# Crystals that contain beryllium with a prescribed volume per atom

This entry seeks, among 13 crystals that contain beryllium, one with a volume per atom of 20.57 Å³, within 0.60 Å³. The volume per atom is calculated for one candidate at a time with PBE in VASP 6.6.1.

Each candidate's mean atomic mass, known beforehand, is given in the following table.

\begin{tabular}{lrr}
\hline
candidate & structure & mean atomic mass (u) \\
\hline
BeCd3S4 & P-43m & 59 \\
BeGe3 & Cu3Au type & 57 \\
PrBe3Si & P6\_3/mmc & 39 \\
Be2SeO2 & P3m1 & 26 \\
BeSe2 & P4/nmm & 56 \\
Zn2Be3Se5 & Cm & 55 \\
BeGa3 & P4/mmm & 55 \\
Li3NbBe2P4 & P-4m2 & 26 \\
LiBe & P-1 & 8 \\
Be2SO3 & P4/mmm & 16 \\
Be2Si & C2/m & 15 \\
Be2S & I4/mcm & 17 \\
K2Be2Pt & P4/mmm & 58 \\
\hline
\end{tabular}

Within crystals that contain beryllium, earlier results link a higher mean atomic mass to a larger volume per atom in most cases, which guides the choice of candidates.

For Be2SeO2, the first candidate, the calculation gives 10.98 Å³. The value is below the target. A candidate with a higher mean atomic mass, K2Be2Pt at 58 u, gives 26.92 Å³. Linear estimate: a mean atomic mass near 45 u. The closest remaining candidate is PrBe3Si, at 39 u, with a result of 20.65 Å³. The search ends here, since this crystal meets the target of 20.57 Å³.